## Finding the biaxial strain in the (001) plane that gives HfSi5N8 (I-4) the wanted mean nearest-neighbour distance

Which biaxial strain in the (001) plane gives HfSi5N8 (I-4) a mean nearest-neighbour distance of 1.7659 Å, within 0.0006 Å? Calculations with PET-OMat-S in UPET 0.3.1 will tell us. Before guessing, remember that the setting can only be 0, +1, +2 and +3 %, because those are the runs we are able to do.

At +3 %, the first calculation comes out at 1.7774 Å.

With the value too high, and given that stretching a crystal usually moves its atoms apart, the next setting to try is +1 %. It gives 1.7696 Å.

A linear estimate from the last two runs points to about +0.1 %. Taking the nearest available setting, 0 %, we get 1.7661 Å.

So we are within the tolerance of the target and can stop here.

Putting it all together, this table has each run in sequence, first to last.

```
strain (%)  mean nearest-neighbour distance (Å)
3                                        1.7774
1                                        1.7696
0                                        1.7661
```